Which biaxial strain in the (001) plane brings the mean nearest-neighbour distance of La2Ti2O7 (Cmc2_1) to 1.981 Å, give or take 0.001 Å? The answer comes from PET-OMat-S calculations in UPET 0.3.1. At present, the runs are limited to -2.25, -1.5, -0.75 and 0 %.

The search opens with a run at -2.25 %, which gives 1.966 Å. The value so far is too low. Since stretching a crystal usually moves its atoms apart, the next run uses -1.5 %, which gives 1.971 Å.

Following a straight line through the last two points, the target should be reached near 0.00 %. At 0 %, the closest available setting, the result is 1.981 Å. That result is close enough to 1.981 Å, and the search stops after three runs.